## Screening crystals that contain sulfur by effective hole mass

Which of 10 crystals that contain sulfur has an effective hole mass of 0.815 mₑ, within 0.020 mₑ? We calculate the effective hole mass with r2SCAN in VASP, one candidate after another. The table below collects the minimum direct gap of every candidate from earlier calculations.

| candidate | structure | minimum direct gap (eV) |
|---|---|---|
| ZnHg2PbS4 | R3m | 0.779 |
| Zn3Be2TeS4 | R3m | 1.893 |
| MgSnPbS3 | P3m1 | 0.813 |
| Zn3TeSeS | Imm2 | 1.614 |
| Al2Hg3S6 | R3 | 1.501 |
| GaIn3S6 | R3 | 1.128 |
| AlAgSeS | I2_12_12_1 | 2.161 |
| KGaS2 | I-42d | 3.155 |
| GaCuS2 | I-42d | 1.256 |
| Cd2SeS | P-4m2 | 1.215 |

Earlier results for crystals that contain sulfur show that those with a larger minimum direct gap mostly have a larger effective hole mass. This guides the choice of candidates.

The first candidate is Zn3Be2TeS4, and its effective hole mass comes out as 0.368 mₑ. The result is too low. A larger minimum direct gap points to KGaS2, with 3.155 eV, and the calculation gives 0.815 mₑ. With this value within the tolerance, the search has found its crystal after two runs.